Among 12 crystals that contain indium, we want the one that reaches a minimum direct gap of 2.17 eV, within 0.10 eV. We compute the minimum direct gap with HSE06 in VASP, one crystal after another. The structures we start from come out of an earlier relaxation with r2SCAN, not with the method used here.

The mean atomic mass is known for each crystal, and we list it below:

| candidate | mean atomic mass (u) |
|---|---|
| Al2InSbP2 (Cm) | 59 |
| Al3InP4 (Amm2) | 40 |
| YScInN3 (I4mm) | 48 |
| ScInN2 (R-3m) | 47 |
| GaInBN3 (Imm2) | 40 |
| ScInN2 (I4_1/amd) | 47 |
| GaInAu2S4 (I-42m) | 88 |
| AlIn7As8 (P-42m) | 89 |
| Y2AlIn3N6 (Cm) | 53 |
| Al2GaInP4 (Amm2) | 45 |
| Al3InO6 (C2/m) | 29 |
| AlGa2InAs4 (P-42m) | 73 |

Among crystals that contain indium, a higher mean atomic mass mostly goes with a smaller minimum direct gap, judging by earlier results. That guides our choice here.

The first candidate is Al2InSbP2, which gives 1.73 eV. Since we're below the target, we try Y2AlIn3N6, with its lower mean atomic mass of 53 u. It gives 1.58 eV. With Y2AlIn3N6, we move further from the target instead of closer. So mean atomic mass doesn't decide everything, and we go on. Since we're below the target, we try Al2GaInP4, with its lower mean atomic mass of 45 u. It gives 2.20 eV. So this is the crystal we are looking for, and we stop after three runs.